The aim is a mean nearest-neighbour distance of 2.090 Å (tolerance 0.001 Å) for ScGaBi2O6 (R-3), to be reached by varying the biaxial strain in the (0001) plane. Calculations use MACE-MPA-0 in MACE. Only the settings -3, -2, -1 and 0 % are admissible for the calculations.

A first calculation at -2 % returns 2.103 Å.

-3 % is chosen next because the value is too high and stretching a crystal usually moves its atoms apart. This run gives 2.090 Å.

The search is complete after two runs, since this value matches the target within the tolerance.